## The biaxial strain in its plane at which WMoS4 (single layer) attains a given electron affinity

To determine the biaxial strain in its plane at which WMoS4 (single layer) attains an electron affinity of 4.096 eV, within 0.020 eV, a series of HSE06 calculations was carried out in VASP 6.6.1. The atomic positions and cell shapes had been optimized beforehand with PBE. Only the settings -1, -0.5, 0, +0.5 and +1 % can be examined, as the runs are restricted to these values.

The first calculation, at 0 %, gives 4.007 eV. This is too low, and a single run does not show in which direction to move, so a second calculation is made at +1 %. It gives 4.180 eV.

From the last two runs, a linear estimate puts the target at roughly +0.51 %. The closest setting that can be used is +0.5 %, where the value is 4.093 eV. That result falls within the tolerance, which brought the search to an end.